Search over biaxial strain in the (001) plane for a specified strain normal to the plane of Na2S (antifluorite)

The task is to find the biaxial strain in the (001) plane at which the strain normal to the plane of Na2S (antifluorite) reaches -1.29 %, to within 0.10 %. Calculations with rVV10 in VASP are used to answer it. The settings that can be calculated are -2, -1, +1 and +2 %. Values in between cannot be run.

Starting at +1 %, the value obtained is -0.63 %. It is known that a crystal that is stretched in a plane usually gets thinner across it. As the present value is too high, the next run uses +2 %, which returns -1.22 %. This is within tolerance of the target, so the search ends after two runs.